# Screening crystals that contain nickel by longitudinal speed of sound

This search asks which of 15 crystals that contain nickel has a longitudinal speed of sound of 5.742 km/s, within 0.060 km/s. We calculate the longitudinal speed of sound with SevenNet-0 in SevenNet, one candidate at a time. Below, we list the mean atomic mass that is already known for each candidate.

| candidate | structure | mean atomic mass (u) |
|---|---|---|
| CoNi2RuSi8 | Cm | 41.84 |
| Ni2Ru3 | P4/mmm | 84.12 |
| Ba2CoNiO5 | P4/mmm | 52.48 |
| NiCu2Sn | P2_1/m | 76.12 |
| FeNi2Pt | Pmm2 | 92.08 |
| YHfNi4 | F-43m | 83.69 |
| NiIr3Si2Ge2 | Fmm2 | 104.60 |
| Co2NiRuSi8 | C2/m | 41.86 |
| Ni6Pd2SiGe7 | Pm | 68.84 |
| ZnAl3FeNi3 | P4mm | 47.28 |
| NiCu2Ag | Cm | 73.41 |
| FeCoNiRe | Pmmm | 89.92 |
| NiRuSiGe | Pm | 65.12 |
| Fe2Ni2Pt3Rh | Cmmm | 114.65 |
| Al3NiAg | P3m1 | 49.50 |

Among crystals that contain nickel, a higher mean atomic mass mostly goes with a lower longitudinal speed of sound, according to earlier results. The search uses this to pick candidates. For NiIr3Si2Ge2, the first candidate, the calculation yields 4.367 km/s. Too low, so we choose Ba2CoNiO5, whose mean atomic mass is lower at 52.48 u. Its result is 4.976 km/s. Since the value is too low, we move to a lower mean atomic mass and calculate CoNi2RuSi8 (41.84 u), which yields 5.703 km/s. That matches the target of 5.742 km/s within the tolerance, and the search ends after three runs.